We sought the thickness of a film with (001) faces at which the band gap of ThGeO4 (I4_1/a) reached 4.548 eV to within 0.004 eV, using r2SCAN+D3(BJ)-ATM calculations in the unnamed plane-wave code. Runs were possible only at 5.7, 8.6, 11.5 and 14.3 Å.

A first run at 5.7 Å gave 4.429 eV. Because the first run, at an extreme setting, already gave a value that was too low, the search could only move in one direction. 11.5 Å came next and gave 4.536 eV.

The direction was right but the step too small, so we tried 14.3 Å. This gave 4.547 eV. It was within the tolerance, so the search stopped there.